**Screening films with (0001) faces by work function**

Among 11 films with (0001) faces, one with a work function of 3.6 eV is sought, within 0.1 eV. The work function comes from PBEsol runs in the unnamed code, one candidate after the other.

Each candidate's mean nearest-neighbour distance is already known from earlier calculations, as listed below.

| candidate | crystal structure | film | mean nearest-neighbour distance (Å) |
|---|---|---|---|
| Cu(0001) | – | 8 Å, Cu at the surface | 2.5020 |
| CuRu(0001) | – | 8 Å, Ru at the surface | 2.5234 |
| Mg3Sn(0001) | P6_3/mmc | 12.9 Å | 3.1007 |
| CoRu(0001) | – | 9 Å, Co at the surface | 2.4892 |
| Ti3Ga(0001) | P6_3/mmc | 20.7 Å | 2.7500 |
| WSiGe(0001) | P3_212 | 6.7 Å | 2.5281 |
| La2Lu3(0001) | – | 13 Å, La at the surface | 3.3809 |
| LiAg3(0001) | P6_3/mmc | 11.7 Å | 2.7910 |
| Zr3C2(0001) | R-3c | 10.7 Å | 2.2483 |
| Zr4HfSe10(0001) | R-3m | 15.0 Å | 2.6668 |
| ThCd3(0001) | – | 10 Å, Cd at the surface | 3.0309 |

Among films with (0001) faces, a larger mean nearest-neighbour distance has mostly gone with a smaller work function in earlier results. The choice follows this trend.

LiAg3(0001) comes first. Its work function is 4.2 eV.

The result exceeds the target, so a crystal with a larger mean nearest-neighbour distance follows. Mg3Sn(0001), with 3.1007 Å, gives 3.6 eV.

This crystal meets the target of 3.6 eV, and the search ends after two runs.